## On the biaxial strain in the (001) plane required for a given volume per atom of Sb4Te3Se3 (C2/m)

Calculations with PET-OMAD-S, performed in UPET, are used to determine the biaxial strain in the (001) plane at which Sb4Te3Se3 (C2/m) attains a volume per atom of 29.02 Å³, to within 0.04 Å³. The set of settings at which calculations were possible is limited to -2, -1, 0, +1 and +2 %.

The first calculation, at +2 %, gives 29.65 Å³.

At this stage the result is too high. It is known that stretching a crystal usually gives it more volume, and the search therefore moves to 0 %. This setting gives 29.26 Å³.

On a linear estimate from the last two points, the target should be reached at roughly -1.2 %. At -1 %, the nearest setting available, the calculation gives 29.04 Å³.

This lies within the tolerance around the target of 29.02 Å³, and the search ends after three runs.